# Screening crystals that contain aluminium by Young's modulus

Among 8 crystals that contain aluminium, we search for a Young's modulus of 87 GPa, with a tolerance of 3 GPa. The Young's modulus is calculated for one candidate after another, with PET-OMat-S in UPET.

We already have the formation energy for each candidate from earlier calculations. Here they are.

<table>
<tr><th>candidate</th><th>formation energy (eV/atom)</th></tr>
<tr><td>Al3In3SbAs2P3 (P31m)</td><td>−0.28</td></tr>
<tr><td>Al3CoNiPt (P4mm)</td><td>−0.72</td></tr>
<tr><td>GaAlSb2 (P2/m)</td><td>−0.04</td></tr>
<tr><td>Al5GaSb3As3 (P3m1)</td><td>−0.26</td></tr>
<tr><td>Al3Ga2InTe6 (Cm)</td><td>−0.25</td></tr>
<tr><td>Al4PdIr (P4/mmm)</td><td>−0.57</td></tr>
<tr><td>Al5Cu3Ag2 (C2/m)</td><td>−0.12</td></tr>
<tr><td>Al2Ga2InP5 (R3m)</td><td>−0.45</td></tr>
</table>

For crystals that contain aluminium, earlier results show that the formation energy and the Young's modulus mostly move in opposite ways. So a higher formation energy points to a lower Young's modulus. I chose candidates with this in mind.

First we calculate Al3Ga2InTe6. It gives 38 GPa.

This is too low. So we pick a crystal with a lower formation energy: Al2Ga2InP5, with −0.45 eV/atom. It gives 109 GPa.

This is too high. So we pick a crystal with a higher formation energy: Al3In3SbAs2P3, with −0.28 eV/atom. It gives 78 GPa.

At this point no candidate is left to try in the expected range. The search rule and the earlier results put the formation energy of the wanted crystal between −0.45 eV/atom and −0.28 eV/atom. The closest we found was Al3In3SbAs2P3, at 78 GPa. The search ends without a crystal that fits.